## A search for a given band gap among crystals that contain selenium

We search 16 crystals that contain selenium for a band gap of 2.03 eV, within 0.08 eV, using HSE06@PBE calculations in GPAW, one candidate after another. Structures were not relaxed with the method used here but earlier, with PBEsol.

Known in advance is the mean atomic mass of each candidate, as listed here:

```
candidate	structure	mean atomic mass (u)
Ga4TeSeS2	Pm	68.70
CdHgSnSe2S2	C2	93.40
SrSeO4	F-43m	38.43
Zn6SeS5	P-4m2	52.63
AlGa3TeSeS2	P1	63.36
Hg4Pb4SeS7	Cm	120.91
ZnCdSi2Se6	R3	70.78
Zn2SeS	P6_3mc	60.45
Cd2SeS	R3m	83.96
SrHfSe3	P4mm	100.60
CaSe	rock salt	59.52
Mg2Cd3SeS4	Imm2	59.31
MgCdSeS	Cm	61.94
Zn3Cd4Te6Se	Cm	106.45
Pb2SeS	Imma	131.36
Cd6TeSe4S	Cm	95.83
```

Among crystals that contain selenium, earlier results show that a higher mean atomic mass mostly goes with a smaller band gap. We use this to choose the next candidate. As a first candidate, Zn2SeS gives 2.63 eV. That is too high, so the next candidate should have a higher mean atomic mass: ZnCdSi2Se6, with 70.78 u. It gives 1.17 eV. Taking a straight line through the last two points, the target falls at a mean atomic mass of about 64.70 u. Nearest among the rest is AlGa3TeSeS2 at 63.36 u, giving 2.08 eV. Since the result lies within the tolerance, the search is over and this crystal is the one sought.